Here it is shown how one of 11 films with (11-20) faces can be found with an electron affinity within 0.070 eV of 2.426 eV. Each calculation is made with r2SCAN in the unnamed plane-wave code and covers a single candidate. Earlier calculations have provided the band gap of all candidates. They are collected in the following table.

```
candidate,crystal structure,film,band gap (eV)
GaAlAs2(11-20),P3m1,16.0 Å,1.48
MgZn3O4(11-20),R3m,8.1 Å,2.00
ZnCdSeS(11-20),R3m,4.0 Å,2.66
ScZnGaO4(11-20),R3m,8.2 Å,3.07
MgCdS2(11-20),P3m1,10.2 Å,2.86
CdCN2(11-20),R-3m,15.9 Å,2.53
CuScO2(11-20),P6_3/mmc,4.8 Å,2.26
Zn4SeS3(11-20),P3m1,7.7 Å,3.06
LiTaO3(11-20),R3c,5.1 Å,4.44
MgSiO3(11-20),R-3,4.7 Å,4.50
GaCdSbSe(11-20),R3m,6.5 Å,1.17
```

Earlier results for films with (11-20) faces show that those with a larger band gap mostly have a smaller electron affinity. This is used to guide the choice of the next candidate.

A value of 3.610 eV is obtained for MgCdS2(11-20), the first candidate. This result is too high, so a crystal with a larger band gap is chosen next: MgSiO3(11-20), whose band gap is 4.50 eV. It gives 2.431 eV. With this crystal the target is reached, so no further candidates need to be calculated.